**Matching a required formation energy within a set of crystals that contain nickel**

From 11 crystals that contain nickel, a crystal is to be identified whose formation energy is -1.7895 eV/atom, within 0.0700 eV/atom. The formation energy is obtained one candidate at a time from PBE calculations in the unnamed code.

Earlier calculations give the following values of mean nearest-neighbour distance for the candidates.

```
candidate    structure  mean nearest-neighbour distance (Å)
Ni2CuAuSn2       P-3m1                                 2.64
TaAl2Ni         I4/mmm                                 2.69
Fe5Ni4Pt          Pmmm                                 2.49
Ni2CuAg3Sn2      P-4m2                                 2.75
CoNiGe2         Pmn2_1                                 2.34
NiS          NiAs type                                 2.38
Y4TiNi3O12         P-1                                 2.02
Fe5Ni             R-3m                                 2.37
NiCuAg4Sn2        Pmm2                                 2.82
Zn4GaNi5          P4/m                                 2.49
VAlNi2O6            R3                                 1.86
```

Earlier results for crystals that contain nickel show that those with a larger mean nearest-neighbour distance mostly have a higher formation energy. This guides the choice of candidates.

1. Starting with Fe5Ni, the calculated formation energy is 0.5595 eV/atom.
2. Since the value is too high, a candidate with a smaller mean nearest-neighbour distance is chosen, namely VAlNi2O6 (1.86 Å). The calculation gives -1.7735 eV/atom.

This crystal therefore satisfies the condition, and the search ends after two runs.